## Tuning the density of In12CuAg2Au (Pmm2) through the pressure

The question here is at which pressure the density of In12CuAg2Au (Pmm2) reaches 7.977 g/cm³, within 0.010 g/cm³, and we answer it with r2SCAN calculations in VASP. What we have to work with is a fixed set of settings, namely 0, 0.5, 1 and 2 GPa.

The first run is at 0 GPa, and it comes out at 7.863 g/cm³.

The value so far is too low, and since pressure raises the density, the next setting to try is 1 GPa, which gives 8.011 g/cm³.

The results at 0 GPa and 1 GPa bracket the target. Running at 0.5 GPa, between the two, gives 7.937 g/cm³.

So 0.5 GPa and 1 GPa sit next to each other in the list of settings, and the target, 7.977 g/cm³, falls between their results, yet neither is close enough. The best we can do is 1 GPa, which gives 8.011 g/cm³. Drawing a straight line between the two results, the target would be reached at about 0.77 GPa.